# Locating the thickness of a film with (100) faces at which VO2 (P4_2/mnm) reaches a target mean nearest-neighbour distance

VO2 (P4_2/mnm): the thickness of a film with (100) faces is sought at which the mean nearest-neighbour distance equals 1.822 Å within 0.001 Å. Runs use PBEsol in the unnamed code. Runs are available only at 4.5, 6.8, 9.1 and 11.3 Å.

Run 1 at 4.5 Å yields 1.786 Å. The first run used the setting at one end of the range, and its value came out too low. That leaves only the settings on one side, so 6.8 Å is tried next. It gives 1.822 Å. This is within tolerance. The search ends.